Finding a wanted density of states near the Fermi level among films with (010) faces

The task is to find which of 13 films with (010) faces has a density of states near the Fermi level of 0.65 states/eV per atom, within 0.03 states/eV per atom. The density of states near the Fermi level is calculated for one candidate at a time, with PBE in Quantum ESPRESSO.

The mean nearest-neighbour distance of every candidate is known from earlier calculations. It is listed below.

| candidate | crystal structure | film | mean nearest-neighbour distance (Å) |
|---|---|---|---|
| MoSi2C3(010) | Imm2 | 19.3 Å | 1.88 |
| TiVO4(010) | Cmmm | 13.2 Å | 1.87 |
| HfTiSi2(010) | Pmc2_1 | 5.1 Å | 2.52 |
| YVSi2(010) | Pmc2_1 | 10.8 Å | 2.53 |
| Ni2SiGe(010) | P2_1/m | 3.4 Å | 2.26 |
| YNbSi4(010) | Amm2 | 5.5 Å | 2.57 |
| CoAuSi2(010) | Pmn2_1 | 16.4 Å | 2.35 |
| PtIrGe2(010) | Pmc2_1 | 6.3 Å | 2.43 |
| VPt2(010) | Immm | 7.6 Å | 2.65 |
| Ca2AgSi(010) | – | 8 Å, Ag at the surface | 2.81 |
| SrZrAl2Ge2(010) | Imm2 | 6.4 Å | 2.66 |
| Ag3O4(010) | P2_1/c | 9.3 Å | 2.03 |
| TiSi(010) | Pnma | 7.3 Å | 2.46 |

Earlier results cover films with (010) faces. In them, a higher density of states near the Fermi level usually accompanies a larger mean nearest-neighbour distance. That trend guides which candidate comes next.

A first calculation for VPt2(010) gives 1.13 states/eV per atom.

The result is too high. Next comes Ag3O4(010), with a smaller mean nearest-neighbour distance of 2.03 Å. Its value is 0.65 states/eV per atom.

That is the crystal looked for. No further candidates are needed.